## Transverse speed of sound of crystals of space group Pmn2_1: search for a target value

Which of 10 crystals of space group Pmn2_1 has a transverse speed of sound of 1.39 km/s within 0.06 km/s? Candidates are calculated one after the other with SevenNet-0 in SevenNet. For all candidates the mean atomic mass is available in advance:

| candidate | mean atomic mass (u) |
|---|---|
| PtIrSi2 | 111 |
| Ti2Pt2SiGe | 98 |
| NbHN | 36 |
| InNi2Sb | 88 |
| AlCuSe2 | 62 |
| Mo2SiC | 58 |
| Ti2Co2SiGe | 52 |
| PdPtSi2 | 89 |
| AlCuTe2 | 86 |
| NbNF | 42 |

In earlier results for crystals of space group Pmn2_1, mean atomic mass and transverse speed of sound mostly change in opposite directions. Candidates are chosen accordingly.

1. The first candidate is AlCuTe2. Its transverse speed of sound comes out as 1.75 km/s.
2. Too high. Moving to a higher mean atomic mass, the next run is Ti2Pt2SiGe (mean atomic mass 98 u), with a result of 1.40 km/s.

This meets the target of 1.39 km/s, so the search ends with this crystal after two runs.